# Finding a target defect formation energy among aluminium vacancies in crystals that contain arsenic

Among 11 aluminium vacancies in crystals that contain arsenic, one is sought whose defect formation energy lies within 0.090 eV of 3.500 eV. Candidates are calculated one after the other, using PBEsol in GPAW. The maximum shifts of a host atom of the candidates come from earlier calculations. They are as follows.

```
candidate   crystal structure                                                defect  max. shift of a host atom (Å)
AlGaInAs3                P3m1                          Al vacancy, cell of 23 atoms                           0.34
Al3GaBiAs3                R3m  Al vacancy (next to 1 As and 3 Bi), cell of 31 atoms                           0.41
Al5As4P                   I-4           Al vacancy (next to 4 As), cell of 29 atoms                           0.25
GaAl3As4                P-43m                          Al vacancy, cell of 31 atoms                           0.20
AlGa2As3               Cmc2_1                          Al vacancy, cell of 23 atoms                           0.28
Al4AsP3                    Cm            Al vacancy (site 2 of 4), cell of 31 atoms                           0.15
Ga3AlAs4                  R3m                          Al vacancy, cell of 31 atoms                           0.28
Al2SbAs                    Cm            Al vacancy (site 5 of 6), cell of 23 atoms                           0.48
Al5As3P2                   Cm            Al vacancy (site 2 of 5), cell of 29 atoms                           0.30
GaAlAs2                  P2/m                          Al vacancy, cell of 31 atoms                           0.67
AlGaSbAs                  R3m                          Al vacancy, cell of 27 atoms                           0.45
```

The choice is guided by earlier results for aluminium vacancies in crystals that contain arsenic. In these, a larger maximum shift of a host atom mostly comes with a lower defect formation energy.

The first run is for the Al vacancy in Al5As4P. Its defect formation energy is 4.221 eV.

This is too high. A crystal with a larger maximum shift of a host atom is next: the Al vacancy in AlGaInAs3, with 0.34 Å. It gives 3.441 eV.

The search ends with this crystal, after two runs. Its result is within the tolerance.